The aim is to find, among 10 crystals that contain iodine, a crystal whose band gap is 0.36 eV to within 0.06 eV. The band gap was computed with PBE in VASP, one candidate at a time. From earlier calculations, the formation energy of each candidate is known. We list these values here.

```
candidate  structure  formation energy (eV/atom)
Zn2As3I         C2/c                       -0.25
Ag3IBr2        P-3m1                       -0.35
KNa2SbI6        P4/m                       -0.90
Cs2HgPdI6     I4/mmm                       -0.91
CsPbI2Cl      P4/mmm                       -1.27
Nb2Se8I         I422                       -0.59
NbAsI             Cm                       -0.23
K2ICl           R-3m                       -1.77
Tl2SnPbI6     P4/mmm                       -0.61
Mn2PI             Cm                       -0.23
```

Earlier results for crystals that contain iodine show that those with a higher formation energy mostly have a smaller band gap. We use this to guide the choice of candidates. The search begins with K2ICl. Its band gap is 3.73 eV. Too high a value calls for a higher formation energy. The next candidate is Mn2PI, at -0.23 eV/atom, and it gives 0.34 eV. That matches the target of 0.36 eV, so this is the crystal sought, found after two runs.